At which biaxial strain in the (001) plane does the volume per atom of SiO2 (rutile) reach 8.4 Å³, to within 0.1 Å³? Calculations with PBE in Quantum ESPRESSO 7.5 answer this. Runs are possible only at -3, -1.5, 0, +1.5 and +3 %.

The search begins at 0 %, which gives 8.1 Å³.

The value so far is too low. Since stretching a crystal usually gives it more volume, the next setting is +3 %, on the side this points to. It gives 8.4 Å³. The result is within the tolerance. The search is complete after two runs.